I looked for the pressure that gives Al3Ga2P5 (I-4m2) an electronic permittivity of 8.974, allowing 0.010 either way. The calculations use PBE in VASP 6.6.1. The available runs cover 0, 1.5, 3, 4.5 and 6 GPa and nothing in between.

The first run, at 0 GPa, gives 9.072. My first run used a setting at one end of the available range, and the value came out too high. That left only the settings on one side. I ran 1.5 GPa next, and it gave 9.000.

The last step went the right way but not far enough, so I go further, to 3 GPa. It gives 8.943. Neither 1.5 GPa nor 3 GPa gives a result within the tolerance, although these neighbouring settings bracket the target of 8.974. 1.5 GPa is the closer of the two, with 9.000. If the value changes linearly between them, the target lies at about 2.2 GPa.

I list the runs below in the same order as I carried them out.

| pressure (GPa) | electronic relative permittivity |
|---|---|
| 0 | 9.072 |
| 1.5 | 9.000 |
| 3 | 8.943 |